Searching over biaxial strain in its plane for a target minimum direct gap in NbIBrO (single layer)

Here we search for one setting. What biaxial strain in its plane brings the minimum direct gap of NbIBrO (single layer) to 2.07 eV? We accept any result within 0.01 eV. The runs use GPAW 26.7.0 with HSE06@PBE. The structures used here were not relaxed with the same method. They had been relaxed with PBE first. Our choice is limited to -1.5, 0, +1.5 and +3 %. Any other setting is outside what we can compute.

Our starting point is 0 %. There the value is 1.97 eV. The value is below the target. With a single point we cannot yet see the direction. We try +1.5 %. The result is 2.04 eV. The last step went the right way, but not far enough. So we go further, to +3 %. It gives 2.11 eV. No setting reaches the target. The target of 2.07 eV lies between the results for +1.5 % and +3 %, which are neighbours, but neither is within the tolerance. The closest is +1.5 %, with 2.04 eV. A straight line between the two results reaches the target at about +2.1 %.

Below, each run appears once, in the order in which it was made.

```
strain (%)	minimum direct gap (eV)
0	1.97
1.5	2.04
3	2.11
```